Which of these 10 crystals that contain iodine reaches an effective hole mass of 1.001 mₑ, to within 0.040 mₑ? Candidates were calculated one by one, PBEsol in VASP.

The band gap of each candidate is known from earlier calculations:

| candidate | structure | band gap (eV) |
|---|---|---|
| Na3LiI4 | P-43m | 3.79 |
| Cs3NaI4 | Pm-3m | 3.15 |
| K3IO | Pm-3m | 1.08 |
| Zn2PI | P3m1 | 0.74 |
| Cs3I2Br | Cmmm | 3.78 |
| K2LuAgI6 | Fm-3m | 2.02 |
| Cs3RbBa4I12 | Pm | 3.60 |
| Y2I2NCl | P-4m2 | 0.52 |
| K4SnI6 | Pbam | 2.53 |
| PbIF | P4/nmm | 1.80 |

Earlier results for crystals that contain iodine show that those with a larger band gap mostly have a larger effective hole mass. That guides the choice here. The first run, for Na3LiI4, gives 1.281 mₑ. Since the value is too high, a smaller band gap is needed. Cs3NaI4, with 3.15 eV, gives 1.020 mₑ. This crystal meets the target within the tolerance. Total: two runs.